# Share of P replaced by Sb needed to reach a target mean nearest-neighbour distance for B2PN (P3m1)

Sought here is the share of P replaced by Sb that gives B2PN (P3m1) a mean nearest-neighbour distance of 1.705 Å within 0.007 Å. The values come from PET-OMAD-S in UPET. Sampling is restricted to 0, 33.3, 66.7 and 100 %, with nothing in between.

A first calculation at 0 % returns 1.684 Å. Starting from an extreme setting gave a value that was too low. That leaves settings on one side only, and 66.7 % comes next, with a result of 1.748 Å. From the last two results, a straight line suggests roughly 22 %. The nearest choice is 33.3 %, which gives 1.717 Å. The search ends without a match. Results for 0 % and 33.3 %, which are neighbours among the available settings, lie on either side of 1.705 Å, yet both fall outside the tolerance. The nearer one is 33.3 %, with 1.717 Å. Linear interpolation puts the target at roughly 21 %.